## Finding the pressure that gives Ga2TeSe (P-6m2) a target mean nearest-neighbour distance

The task is to find the pressure at which Ga2TeSe (P-6m2) has a mean nearest-neighbour distance of 2.42 Å, within 0.01 Å. Calculations with LDA in CP2K provide the answer. You can run the calculation only at 0, 2, 4 and 8 GPa.

You start at 0 GPa and obtain 2.48 Å. The current value is too high. From physics we know that pressure usually brings the atoms closer together, so 4 GPa is the sensible next choice. It yields 2.44 Å. The last step went the right way but not far enough, so the next run goes further, to 8 GPa. It gives 2.41 Å. With 2.41 Å at 8 GPa, the target is met, and the search ends after three runs. An interpolation between the runs puts exactly 2.42 Å at about 6.67 GPa.